### Finding the strain along [100] under uniaxial stress that gives ThGeO4 (I4_1/amd) a wanted volume per atom

Question: at what strain along [100] under uniaxial stress is the volume per atom of ThGeO4 (I4_1/amd) equal to 14.187 Å³, within 0.010 Å³? Method: PBEsol calculations with VASP. The choice is limited to -3, -2, -1 and 0 %, the only settings at which runs can be made.

A first run at 0 % gives 14.264 Å³. So far the result is too high. We know that stretching a crystal usually gives it more volume, so we move to −2 % and get 14.098 Å³. A linear estimate from the last two runs points to about −0.9 %, so we run at −1 %, the closest setting, and get 14.180 Å³. The result is within the tolerance, so no more runs are needed. The search took three runs.